**The biaxial strain in the (10-10) plane at which CdSe (wurtzite) attains a given maximum zone-centre phonon frequency without LO shift**

A search was made for the biaxial strain in the (10-10) plane at which the maximum zone-centre phonon frequency without LO shift of CdSe (wurtzite) equals 190.8 cm⁻¹ to within 0.7 cm⁻¹, using PBEsol as implemented in the unnamed code. Calculations are available only at -2, -1, 0, +1 and +2 %, so the search is confined to these settings.

The search begins at 0 %, where the value is 183.9 cm⁻¹. To learn how the value responds, a second run at −1 % follows the first, too low, result. It gives 187.4 cm⁻¹.

A straight line through the last two results reaches the target at about −2.0 %. The nearest available setting is −2 %, which gives 190.8 cm⁻¹. The target is thus reached at −2 %, where the calculation gives 190.8 cm⁻¹.